A search among crystals that contain iron for a given net spin moment per atom

The search covers 11 crystals that contain iron, with a net spin moment per atom of 0.459 μB, within 0.050 μB, as the aim. One candidate at a time is calculated with PBE in VASP.

The density of states near the Fermi level of each candidate, known from earlier calculations, is listed below.

| candidate | structure | DOS within 0.2 eV of the Fermi level (states/eV per atom) |
|---|---|---|
| Fe2Co3Ni | P3m1 | 1.1 |
| Fe2Ni3 | P-3m1 | 1.1 |
| TlFeO3 | R-3c | 0.5 |
| Fe2Pd | P-3m1 | 1.1 |
| FeCo2Ni2 | I4/mmm | 1.1 |
| FeCoB2 | P2_1/m | 0.6 |
| LaFeBiO | P4/nmm | 0.5 |
| FeNiPdPt | Cmmm | 1.0 |
| Fe3Ni3Pt2 | Pmmm | 0.7 |
| MnAl2Fe | P4/mmm | 0.9 |
| RbScFeN2 | P-4m2 | 0.4 |

Since earlier results for crystals that contain iron mostly pair a higher density of states near the Fermi level with a larger net spin moment per atom, the search is steered accordingly.

1. Starting with FeCo2Ni2, the result is 1.431 μB.
2. Too high. Moving to a lower density of states near the Fermi level, the next candidate is Fe3Ni3Pt2 (0.7 states/eV per atom), which gives 1.433 μB.
3. Against expectation from the density of states near the Fermi level, the result for Fe3Ni3Pt2 lies further from the target. Further candidates follow. Since the result is too high, RbScFeN2 is taken next, with its lower density of states near the Fermi level of 0.4 states/eV per atom. It gives 0.440 μB.

This crystal is therefore the one sought, found after three runs.